**A target mean nearest-neighbour distance for FeCo6Pt (P4/mmm): search over the shear strain between [001] and [100]**

The mean nearest-neighbour distance of FeCo6Pt (P4/mmm) is to be brought to 2.46 Å, within 0.01 Å. The required shear strain between [001] and [100] is found by runs with MACE-MPA-0, done in MACE 0.3.16. No settings other than 0, +1.8, +3.6 and +5.4 % can be used for the runs.

The search is started at 0 %. The result is 2.53 Å. Too high a value was returned by the first run. That run had been made at an extreme setting. For this reason the remaining candidates all lie on one side, and +3.6 % is taken next. The result is 2.48 Å.

By a linear estimate, about +5.0 % is needed. This is rounded to +5.4 %. There, 2.46 Å is obtained. The result is close enough to 2.46 Å, and the search is complete.